I want to know at which share of Te replaced by Se the formation energy of Ge2BiSbTe5 (Cm) reaches -0.12 eV/atom, within 0.01 eV/atom. I answer this with PBE calculations in CP2K 2026.2. The available runs cover 0, 20, 60, 80 and 100 % and nothing in between.

The first run, at 80 %, gives -0.20 eV/atom.

The value is too low. With a single run I cannot tell the direction, so I make a second run at 20 %, which gives -0.12 eV/atom.

That is within the tolerance, so I ended the search here after two runs.